Sought: the biaxial strain in the (110) plane at which the minimum direct gap of AlP (zinc blende) reaches 3.33 eV, within 0.01 eV. This is answered by calculations with OFR2 in VASP. No settings other than -1, -0.5, 0, +0.5 and +1 % are available for runs.

The first run is made at 0 %. Result: 3.44 eV. The value is too high, and the direction to go is not yet clear. A second run at -1 % gives 3.48 eV.

The step went the wrong way, so +0.5 %, on the other side, is tried next. It gives 3.34 eV. The target is reached within the tolerance, and the search is stopped.

A summary of every run is given below, in the order of execution.

```
strain (%)  minimum direct gap (eV)
0                              3.44
-1                             3.48
0.5                            3.34
```